The thickness of a film with (0001) faces is sought at which the density of states near the Fermi level of VSi2 (P6_222) reaches 0.659 states/eV per atom, within 0.003 states/eV per atom. This is answered by calculations with PBEsol in GPAW. Runs are possible only at 4.2, 6.3, 8.5 and 10.6 Å.

A first run at 8.5 Å gives 0.665 states/eV per atom.

Too high a value is obtained. One run does not show the direction. A second run is therefore made at 6.3 Å, with 0.795 states/eV per atom.

The last change moved away from the target. So 10.6 Å is tried instead. The result is 0.658 states/eV per atom.

With this, the tolerance is met after three runs. No further runs are made.